The pressure at which the density of WMoTe4 (Cm) reaches 9.150 g/cm³, within 0.030 g/cm³, is determined from PBE+D3(BJ) calculations performed with VASP 6.6.1. The search was confined to the discrete settings 0, 1, 2, 3 and 4 GPa.

At 0 GPa, a value of 8.977 g/cm³ is obtained.

The current value was too low. Given that pressure raises the density, a run at 2 GPa was carried out, and 9.325 g/cm³ was found.

A straight line through the last two runs reaches the target at about 1.0 GPa. The nearest available setting, 1 GPa, gives 9.164 g/cm³.

The result falls within the tolerance, and the search was terminated at this point.